The question is which of 16 crystals of space group I4/mmm has a density of 13.34 g/cm³, within 0.40 g/cm³. I calculated the density one candidate at a time with optB88-vdW in CP2K. The mean atomic mass is already known for every candidate, as listed below.

```
candidate,mean atomic mass (u)
ZrAl3,43
Sn4PbTe5,132
YC2,38
Ba2PbO4,78
Ti2Se2C,53
Hf2WC3,96
Pd3Sn,109
Cs2SnBr2Cl4,76
Hf2TiC3,73
Ta3Nb2,146
Pt2Si,139
TaAu2,192
TiAl3,32
Ba2TiO4,55
BaO2,56
AlTc2,74
```

Among crystals of space group I4/mmm, a higher mean atomic mass has mostly gone with a higher density in earlier results. I relied on that when picking candidates.

1. For Sn4PbTe5, my first candidate, the density is 6.29 g/cm³.
2. That is too low. The next candidate has a higher mean atomic mass. It is TaAu2, at 192 u, and it gives 18.04 g/cm³.
3. Since the value is too high, the next choice is Ta3Nb2, whose mean atomic mass is lower at 146 u. The result is 13.30 g/cm³.

This is the one, and the search ends here.